The volume per atom of NiCu (R-3m) depends on the pressure. We look for the setting that gives 10.938 Å³, within 0.010 Å³. Each run uses PBE in SIESTA 5.4.2. Our data set gives results at 0, 1.5, 3 and 4.5 GPa only.

Run one uses 0 GPa and yields 11.228 Å³.

Physics points the way here: pressure lowers the volume per atom. With the value too high, we pick 3 GPa. The result is 11.039 Å³.

The last two runs give a linear estimate of about 4.6 GPa. We choose 4.5 GPa, the closest setting, and find 10.937 Å³.

This meets the target of 10.938 Å³. The search ends.